Finding the pressure that gives YIn3 (Cu3Au type) a target mean nearest-neighbour distance

Using LDA in SIESTA 5.4.2, the pressure was adjusted from run to run to bring the mean nearest-neighbour distance of YIn3 (Cu3Au type) to 3.16 Å, within 0.01 Å. The available settings are limited to 0, 2, 4, 6 and 8 GPa.

Starting at 6 GPa, the value obtained is 3.12 Å. The current value is too low, and pressure usually brings the atoms closer together. The search therefore continued with 2 GPa, which produced 3.16 Å. This meets the target within the tolerance, and the search finished after two runs.